To find a density of 8.046 g/cm³, within 0.100 g/cm³, among 10 crystals of three elements, I ran rev-vdW-DF2 calculations in VASP for one candidate after another.

The mean atomic mass is already known for all candidates:

```
candidate  structure  mean atomic mass (u)
Sn3SeS2         C2/m                  83.2
TaNbTe4        P-6m2                 130.7
MgSn2O3         P4mm                  51.6
Pt2SnS6         C2/m                  77.9
AsSI            Pnma                  78.0
In4GeTe7       P-3m1                 118.8
Cd2Bi2Se5      P-3m1                 115.3
MoTeS         P6_3mc                  85.2
MoSn2Se6         R-3                  89.7
LiSn2B4         Amm2                  41.1
```

As a guide, earlier results for crystals of three elements suggest that a higher mean atomic mass usually goes with a higher density, and candidates are chosen on that basis.

The calculation for MoSn2Se6, the first candidate, gives 6.099 g/cm³. Too low, so TaNbTe4 was next, as its mean atomic mass of 130.7 u is higher. The result was 8.075 g/cm³. This crystal is accordingly the one that was being looked for, and no further candidates need to be examined.